Tuning the density of HfW3S8 (P-6m2) by biaxial strain in the (0001) plane

Calculations with GFN1-xTB in tblite were used to determine at which biaxial strain in the (0001) plane the density of HfW3S8 (P-6m2) came to 7.789 g/cm³, within 0.020 g/cm³. The calculations were restricted to the settings -3, -2, -1 and 0 %, and no other values were accessible.

At 0 %, the first run gave 7.546 g/cm³. The value so far was too low. Since stretching a crystal usually lowers its density, the next run used -1 %, which gave 7.670 g/cm³. A straight line through the last two runs reached the target at about -2.0 %. The nearest available setting was -2 %, which gave 7.797 g/cm³. That value was close enough to 7.789 g/cm³, and no further runs were made. In total the search took three runs.